# The formation energy across crystals that contain potassium and how to locate a target value

Using SevenNet with SevenNet-l3i5, we calculate the formation energy of one candidate at a time until one of the 12 crystals that contain potassium comes within 0.09 eV/atom of -2.55 eV/atom.

For each candidate, the volume per atom is known from previous calculations. We list these values first.

| candidate | structure | volume per atom (Å³) |
|---|---|---|
| KCuBi2O6 | R32 | 14.374 |
| KGdSeO | R3m | 22.772 |
| K5LiSe3 | P-62m | 35.378 |
| KSnF3 | cubic perovskite | 20.868 |
| KLaTi2O6 | Amm2 | 12.322 |
| KLaZr2O6 | Pmma | 14.409 |
| KTi2BiO6 | Amm2 | 12.735 |
| KLiTa2O6 | Cmmm | 12.708 |
| KCuCl2 | P4/mmm | 24.157 |
| KTa2HO6 | R3 | 14.842 |
| K2CuBiCl6 | Fm-3m | 28.625 |
| KLaZr2O6 | I-42m | 14.316 |

The search is guided by a trend seen in earlier results for crystals that contain potassium, where a larger volume per atom mostly goes with a higher formation energy.

1. The search starts at KCuBi2O6, and the formation energy we obtain is -0.83 eV/atom.
2. Too high. We therefore choose KLaTi2O6, with a smaller volume per atom of 12.322 Å³, and obtain -3.06 eV/atom.
3. From the last two results, a straight line suggests a volume per atom of roughly 12.791 Å³. Among the candidates still open, KTi2BiO6 is closest with 12.735 Å³. It gives -2.44 eV/atom.
4. Since we are above the target, we move to a smaller volume per atom. The candidate is KLiTa2O6 (12.708 Å³), and it gives -2.61 eV/atom.

So KLiTa2O6 is the crystal we were looking for, with -2.61 eV/atom, found in four runs.